Step by step: reaching a chosen minimum direct gap in HfTiO4 (I-4m2) by changing the pressure

Our question is simple to state: what pressure brings the minimum direct gap of HfTiO4 (I-4m2) to 2.667 eV, to within 0.006 eV? Calculations with LDA in Quantum ESPRESSO will tell us. Runs are available at 0, 5, 10 and 20 GPa and at no other settings.

Our starting point is 0 GPa, which gives 2.541 eV.

The value from the first run, made at the end of the range, is too low. The remaining settings all lie on one side, so 5 GPa comes next. It yields 2.580 eV.

From a linear estimate through the last two runs we get about 16.2 GPa, so we run at the nearest available setting, 20 GPa. It gives 2.664 eV.

This result is close enough to the target, so the search stops after three runs.

To close this part, the following table gathers all the runs in the order they were carried out.

```
pressure (GPa),minimum direct gap (eV)
0,2.541
5,2.580
20,2.664
```